This workflow looks for the share of Ag replaced by Pt that brings the Young's modulus of TaAg4 (I4/m) to 209 GPa, with a tolerance of 9 GPa. The calculations use PBEsol in the unnamed plane-wave code. Calculations are possible at 0, 25, 50, 75 and 100 %. Settings in between these values are not covered.

The starting point is 0 %, and the result there is 109 GPa. With the first run at the edge of the available settings already too low, the search can only continue in one direction. It proceeds to 25 %, where the result is 165 GPa. The last two results define a straight line that reaches the target at about 45 %. Since the closest setting available is 50 %, the next run uses it and gives 215 GPa. That is close enough to the target of 209 GPa, and the search stops after three runs.

The table below lists every run described above, in the order in which it was made.

```
share replaced (%)  Young's modulus (GPa)
0                                     109
25                                    165
50                                    215
```